We have 8 crystals of four elements and want the one whose extinction coefficient at 589 nm is 0.122, give or take 0.020. Each candidate is calculated separately with r2SCAN in VASP. Earlier calculations give the following minimum direct gaps for the candidates:

```
candidate   structure  minimum direct gap (eV)
Zn3Be2TeS4        R3m                     1.89
AlGa4In3N8         Pm                     1.15
ZrGe2SnO6      P4/mmm                     1.93
Sc2TaNbO8          P2                     4.15
Rb2KNb3O9        P3m1                     3.10
CuSiPS            R3m                     1.20
ZnCu2GeS4       I-42m                     0.79
Li2TaBiO6          R3                     2.22
```

Among crystals of four elements, a larger minimum direct gap has mostly gone together with a lower extinction coefficient at 589 nm in earlier results, and we can use that to pick candidates. The first candidate is CuSiPS, and its extinction coefficient at 589 nm comes out at 0.440. The result is above the target, so I moved to a crystal with a larger minimum direct gap, namely Rb2KNb3O9 (3.10 eV). That gives 0.000. A straight line through the last two results puts the target at a minimum direct gap of about 2.57 eV. Of the remaining candidates, Li2TaBiO6 comes nearest (2.22 eV), and it gives 0.003. That is too low, so the next candidate should have a smaller minimum direct gap: Zn3Be2TeS4, with 1.89 eV. It gives 0.007. So the search ends without a hit. Going by the results so far and the rule that guided the search, the crystal we want should have a minimum direct gap between 1.20 eV and 1.89 eV, but none of the candidates left untried falls in that window. The closest we got was Zn3Be2TeS4's, at 0.007, after four runs.